Aim of these runs: find the biaxial strain in the (110) plane at which the density of ZrHfO4 (P-4m2) comes to 8.61 g/cm³ within 0.02 g/cm³. Method: PBEsol, program: SIESTA 5.4.2. Runs are possible at -1.6, -0.8, 0, +0.8 and +1.6 % only, so I have to work with those points.

The first setting I try is 0 %. Result: 8.39 g/cm³. The value so far is too low. Since stretching a crystal usually lowers its density, I moved to -1.6 %, which gives 8.61 g/cm³. That is inside the tolerance, and I need no further runs.